Finding the biaxial strain in the (0001) plane that gives TiSnSe2S2 (P3m1) a chosen mean nearest-neighbour distance

Suppose we need the mean nearest-neighbour distance of TiSnSe2S2 (P3m1) to be 2.529 Å, within 0.001 Å. We find the biaxial strain in the (0001) plane that achieves this by calculating with MACE-MPA-0+D3(BJ) in MACE 0.3.16 at one setting after another. Only a fixed set of settings is available for the runs, namely -3, -2, -1 and 0 %.

Our first calculation is at 0 %. The result is 2.545 Å.

The result so far is too high. Since stretching a crystal usually moves its atoms apart, the next setting should lie on the side that corrects this, so we ran -1 %, which gave 2.537 Å.

A linear estimate from the last two runs puts the target at roughly -2.0 %. The nearest setting available is -2 %, and the run there yields 2.529 Å.

That is close enough to the target of 2.529 Å, and no further runs were needed. In total the search took three runs.

The table below lists every run described above, in the order in which it was made.

```
strain (%)  mean nearest-neighbour distance (Å)
0                                         2.545
-1                                        2.537
-2                                        2.529
```